Crystals of space group Pna2_1 with a desired band gap

Which of 10 crystals of space group Pna2_1 has a band gap of 1.47 eV, within 0.10 eV? We calculate the band gap one candidate at a time with LDA in SIESTA 5.4.2.

Earlier calculations give the formation energy of each candidate:

| candidate | formation energy (eV/atom) |
|---|---|
| InAlN2 | -1.14 |
| LiInSe2 | -0.87 |
| MgSiP2 | -0.41 |
| MgSiSb2 | -0.01 |
| LiAlSe2 | -1.13 |
| ZnSnN2 | -0.43 |
| LiGaSe2 | -0.92 |
| LiGaO2 | -2.33 |
| CdTiO3 | -2.71 |
| MgSiAs2 | -0.30 |

Guided by earlier results, in which crystals of space group Pna2_1 with a higher formation energy mostly show a smaller band gap, the search proceeds accordingly.

For LiAlSe2, the first candidate, the band gap is 3.25 eV. Too high. A higher formation energy is needed, so MgSiSb2 (formation energy -0.01 eV/atom) is calculated, giving 0.82 eV. From a straight line through the last two points, the target lies at a formation energy near -0.31 eV/atom. We calculate MgSiAs2 (-0.30 eV/atom) and obtain 1.52 eV. With this result, the crystal matching 1.47 eV is found.